We sought the share of Zr replaced by Ti at which the lattice parameter b of Zr (hcp) reaches 5.31 Å, within 0.03 Å, using PBE calculations in VASP 6.6.1. Within this study, runs can be made at 0, 25, 50, 75 and 100 % and at no other setting.

The first run, at 0 %, gives 5.60 Å. 25 % was tried next, because the first run, made at the end of the range of settings, gave a value that was too high and left candidates on one side only. It gave 5.46 Å. From a straight line through the two most recent points, the target lies at roughly 52 %. At 50 %, the closest setting available, we obtain 5.30 Å. Since this result is within the tolerance, no further runs were needed. In total, the search took three runs.